### Screening crystals that contain gallium for a target mean nearest-neighbour distance

Using SevenNet with SevenNet-0, 11 crystals that contain gallium are screened one at a time for a mean nearest-neighbour distance of 1.994 Å, within 0.030 Å.

Each candidate's mean atomic mass is available beforehand, as listed here.

```
candidate       structure  mean atomic mass (u)
ZnGa4CdO8            C2/m                  41.8
CeAl2Ga2           I4/mmm                  66.7
KGaF4              I4/mcm                  30.8
La4GaCuO8            C2/m                  58.4
ScAlGa2O6              P1                  30.7
GaAg2Pt             F-43m                 120.1
Al3Ga5Sb3As2N3       P3m1                  61.7
Mn6GaSnC2          P4/mmm                  54.2
AlGaInAs3              Cm                  72.7
Al4GaBN6             P3m1                  22.7
Sc2GaN3             P-3m1                  33.6
```

Within crystals that contain gallium, the mean atomic mass and the mean nearest-neighbour distance have tended to rise together: those with a higher mean atomic mass mostly have a larger mean nearest-neighbour distance. This informs the choice.

A first calculation for Sc2GaN3 returns 2.204 Å.

Too high. Moving to a lower mean atomic mass, the next candidate is Al4GaBN6 (22.7 u), which gives 1.818 Å.

On a linear estimate, the target corresponds to a mean atomic mass of about 27.7 u. Running ScAlGa2O6, the closest remaining candidate at 30.7 u, gives 1.871 Å.

That is too low, so a crystal with a higher mean atomic mass is next: KGaF4, with a mean atomic mass of 30.8 u. It gives 1.981 Å.

That matches the target of 1.994 Å, and the search ends after four runs.